At which biaxial strain in the (001) plane does the minimum direct gap of Sr2HfSnO6 (C2/m) reach 5.39 eV, give or take 0.02 eV? Calculations with HSE06@PBE in GPAW can answer that. For the geometry, an earlier relaxation with PBE was used. Runs are possible at -1, 0, +1 and +2 %, and at no other settings.

To begin with, a run at 0 % gives 5.69 eV. It is too high so far, but one run alone cannot tell us which way to move. A second run at +1 % gives 5.55 eV.

A linear estimate from the last two runs points to about +2.1 %. The nearest setting we can use is +2 %, and it gives 5.39 eV. This is close enough to the target of 5.39 eV, and the search stops.

All of the runs mentioned so far are collected below, in the order they were done.

\begin{tabular}{lr}
\hline
strain (\%) & minimum direct gap (eV) \\
\hline
0 & 5.69 \\
1 & 5.55 \\
2 & 5.39 \\
\hline
\end{tabular}